We look among 11 films that contain selenium for one whose electron affinity is 3.755 eV, to within 0.040 eV. Each candidate is calculated separately with PBEsol in Quantum ESPRESSO. The table lists the band gap of every candidate, taken from earlier calculations.

```
candidate,crystal structure,film,band gap (eV)
ZnBe3Se2S2(11-20),R3m,3.6 Å,3.62
MgCd3Se2S2(010),Cm,10.5 Å,1.69
Pb5Se3S2(100),I4/mmm,8.5 Å,1.03
InCuSe2(110),I-42d,6.1 Å,0.62
Hf3Se2O4(100),–,"8 Å, Se at the surface",0.79
CdPbTeSe(11-20),R3m,8.5 Å,0.84
MgCd4Se5(100),I-4m2,6.4 Å,1.54
MgSe(110),zinc blende,8.4 Å,2.79
Sn2TeSe(11-20),R-3m,4.3 Å,1.02
GeSnSeS(11-20),R3m,8.0 Å,0.74
Mg2ZnHgSe4(010),Cm,10.5 Å,1.64
```

Earlier results on films that contain selenium link the two properties. Where the band gap is larger, the electron affinity is mostly smaller, and this guides which candidate to try.

1. We start with GeSnSeS(11-20), which gives 3.970 eV.
2. The result is above the target, so we move to a larger band gap. Pb5Se3S2(100) has 1.03 eV and gives 3.596 eV.
3. A straight line through the last two results puts the target at a band gap of about 0.91 eV. Of the candidates left, CdPbTeSe(11-20) comes nearest, at 0.84 eV, and gives 3.954 eV.
4. On a straight line through the last two points, the target needs a band gap of roughly 0.95 eV. Nearest among those left: Sn2TeSe(11-20), at 1.02 eV. It gives 3.748 eV.

This crystal meets the condition, and the search ends here.